At which biaxial strain in the (0001) plane does the mean nearest-neighbour distance of ZnHgSeS (R3m) reach 2.4399 Å, within 0.0010 Å? Calculations with Stillinger-Weber in LAMMPS answer this. Values are available at -1.5, 0, +1.5 and +3 %. Other settings have no entries.

The search begins at 0 %, with a result of 2.4303 Å.

So far the result is too low. We know that stretching a crystal usually moves its atoms apart. This points to +3 %, which gives 2.4509 Å.

By a straight line through the last two points, the target lies at about +1.4 %. Nearest setting: +1.5 %. Result: 2.4403 Å.

This is within the tolerance. The search ends here.

The table below lists all runs described above, in the order they were made.

```
strain (%),mean nearest-neighbour distance (Å)
0,2.4303
3,2.4509
1.5,2.4403
```